Calculations with PBEsol in VASP serve to find the biaxial strain in the (001) plane at which the density of HfC (rock salt) equals 12.74 g/cm³ within 0.02 g/cm³. Runs could be performed at -1, -0.5, 0, +0.5 and +1 % and at no other settings.

The search starts at -0.5 %, which gives 13.06 g/cm³. The value so far is too high. Since stretching a crystal usually lowers its density, the next setting is 0 %, which gives 12.96 g/cm³. By a linear estimate from the last two runs, the target lies at about +1.10 %. The nearest setting, +1 %, yields 12.75 g/cm³. The search thus ends after three runs, the target of 12.74 g/cm³ being met within the tolerance.